The question here is at which strain along [1-100] under uniaxial stress the Fermi velocity of IrSn (NiAs type) reaches 7.242 ×10⁵ m/s, within 0.040 ×10⁵ m/s. Calculations with PBEsol in FLEUR answer it. For the crystal structures, a relaxation with another method, PBE, was done first. Since the calculations can only be done at 0, +1.5, +3 and +4.5 %, the question really comes down to which of these settings gets closest.

I started at 0 %, which gives 7.478 ×10⁵ m/s. Starting at an extreme setting has a useful consequence here: the value was too high, so every remaining candidate lies on the same side. The next run used +1.5 % and returned 7.256 ×10⁵ m/s. That is within the tolerance, so the search stops here.